**The in-plane stress of Ca4GeN4 (P2_1/c) as a function of biaxial strain in the (010) plane**

Calculations with PBEsol in the unnamed plane-wave code are used to answer one question: at which biaxial strain in the (010) plane does Ca4GeN4 (P2_1/c) reach an in-plane stress of 2.536 GPa, within 0.600 GPa? The available settings are limited to -3, -1.5, +1.5 and +3 %. Other settings cannot be computed.

We start at -3 %. The result is -6.544 GPa. Here the result is too low. Since more stretching needs more tensile stress, we can tell where to look rather than guess. The next run uses +1.5 %, and it yields 2.765 GPa. The result lies within the tolerance, so no further runs are needed.